Among 13 crystals that contain nitrogen, we look for a density of 9.563 g/cm³, allowing 0.300 g/cm³. Candidates are calculated one after another with r2SCAN in the unnamed code. We list the known mean atomic mass for each candidate here.

```
candidate,mean atomic mass (u)
VMoN2 (P-3m1),44
ZrWN (P3m1),96
HfTi2TaNb2N6 (Pmm2),60
Al6AsN5 (Cm),26
Ti2MoCN2 (I4mm),39
BaSrH3Se6N (P-62c),60
ScAl3N4 (P3m1),23
Hf3CN2 (Cmmm),96
LaHo3N4 (Pm-3m),86
Ta5V3N8 (Amm2),73
Y3Sc4N7 (C2/m),39
Ga5Sb4N (P4/mmm),85
Al2GaInBN5 (R3m),32
```

Earlier results for crystals that contain nitrogen show that those with a higher mean atomic mass mostly have a higher density, which guides our choice among them. Our first calculation, for Ta5V3N8, yields 12.276 g/cm³. The result is above the target. Next is VMoN2, with a lower mean atomic mass of 44 u, giving 7.831 g/cm³. Since the value falls short, we try HfTi2TaNb2N6, whose mean atomic mass is higher at 60 u. It gives 9.541 g/cm³. HfTi2TaNb2N6 yields 9.541 g/cm³, close enough to 9.563 g/cm³. In all, three runs were needed.